### Target longitudinal speed of sound within crystals with the zinc-blende structure

Among 12 crystals with the zinc-blende structure, one with a longitudinal speed of sound of 3.9 km/s is sought. The tolerance is 0.2 km/s. Calculations run one by one with CP2K and PBEsol.

Earlier calculations provide the mean nearest-neighbour distance for all candidates. The table gives them.

| candidate | mean nearest-neighbour distance (Å) |
|---|---|
| InN | 2.1731 |
| CdSe | 2.6476 |
| ZnSe | 2.4542 |
| InSb | 2.8503 |
| HgSe | 2.6766 |
| CuBr | 2.4237 |
| AlAs | 2.4813 |
| TiC | 2.0322 |
| ZnTe | 2.6440 |
| BAs | 2.0768 |
| CuCl | 2.2921 |
| CdS | 2.5362 |

Earlier results for crystals with the zinc-blende structure show a trend. Those with a larger mean nearest-neighbour distance mostly have a lower longitudinal speed of sound. This guides the choice of candidate.

The search starts with CdS. The result is 4.2 km/s. The value is too high. The search moves to a larger mean nearest-neighbour distance. For ZnTe, with 2.6440 Å, the result is 3.8 km/s. This result meets the target of 3.9 km/s. The search ends with this crystal.